### Finding the pressure that gives Ti (bcc) the wanted Fermi velocity

Calculations with GPAW at the PBEsol level are employed to determine the pressure at which the Fermi velocity of Ti (bcc) equals 3.14 ×10⁵ m/s within 0.01 ×10⁵ m/s. Because runs can be performed only at 0, 1.5, 3 and 6 GPa, the discussion that follows is confined to these settings.

Starting at 0 GPa, one obtains 3.10 ×10⁵ m/s. A value that is too low at the very end of the range leaves only the settings on one side to be tried, and the search accordingly moved to 1.5 GPa, where the result was 3.14 ×10⁵ m/s. As this result falls within the tolerance around the target of 3.14 ×10⁵ m/s, the search stopped at this point.